The aim is to find the thickness of a film with (100) faces at which Ta8Pt (I4/mmm) has a density of states near the Fermi level of 1.037 states/eV per atom, within 0.004 states/eV per atom. Method: r2SCAN+SOC in the unnamed code. Structures had been relaxed with r2SCAN before these calculations. The available settings are 4.8, 9.6, 14.4 and 19.2 Å, and no others can be run.

The search starts at 4.8 Å, with a result of 1.046 states/eV per atom. Starting at the extreme setting left a value that is too high. Every remaining setting lies on one side. The next run uses 14.4 Å and gives 0.894 states/eV per atom. Since the target falls between 4.8 Å and 14.4 Å, a run at 9.6 Å follows. It gives 1.037 states/eV per atom. This meets the target of 1.037 states/eV per atom within the tolerance, and the search ends after three runs.